Finding the pressure that gives In3Sb2N (Immm) a chosen lattice parameter a

At which pressure does the lattice parameter a of In3Sb2N (Immm) come to 3.2317 Å? The tolerance is 0.0010 Å. To answer this, I ran PBE+D3(BJ) calculations in VASP. The calculations can only be done at 0, 1.5, 3 and 4.5 GPa.

The first calculation is at 0 GPa. The result is 3.2602 Å. So far the result is too high. Since pressure usually shortens the lattice parameters, the next setting should be 3 GPa. The run with 3 GPa gives 3.2449 Å.

Following a straight line through the last two points, the target lies near 5.6 GPa. The next run is therefore at 4.5 GPa. It gives 3.2320 Å. This result is within the tolerance of the target. The search ends here.